At which share of Ta replaced by Mo does the lattice parameter a of TaB2 (P6/mmm) reach 3.0238 Å, within 0.0040 Å? We answered this with calculations using PBE in ABINIT 10.8.3. Calculations are available only at 0, 33.3, 66.7 and 100 %, so the answer is limited to these settings.

We started at 66.7 %, which gives 3.0657 Å. Since the value is too high and one run cannot tell which way to go, we checked 33.3 % as well and found 3.0725 Å. Moving the wrong way, the result called for a run on the other side, at 100 %, which yields 3.0248 Å. The target, 3.0238 Å, is thus reached within the tolerance after three runs, and the search ends.